### Search over biaxial strain in the (100) plane for a set volume per atom of FeNiW4B4 (C2/m)

The question is which biaxial strain in the (100) plane brings the volume per atom of FeNiW4B4 (C2/m) to 10.17 Å³, within 0.03 Å³. Calculations with MACE-MPA-0 in MACE answer it. Runs are possible only at -3, -1.5, 0, +1.5 and +3 %.

The search starts at 0 %. The result is 10.43 Å³. The value so far is too high. It is known that stretching a crystal usually gives it more volume. This points to −1.5 %. The run there gave 10.26 Å³. The direction was right, the step too short. So the search continues to −3 %. The result is 10.11 Å³. Settings −3 % and −1.5 % are neighbours. Their results enclose 10.17 Å³. Neither is within the tolerance. The nearest result belongs to −3 %: 10.11 Å³. A linear estimate gives about −2.4 %.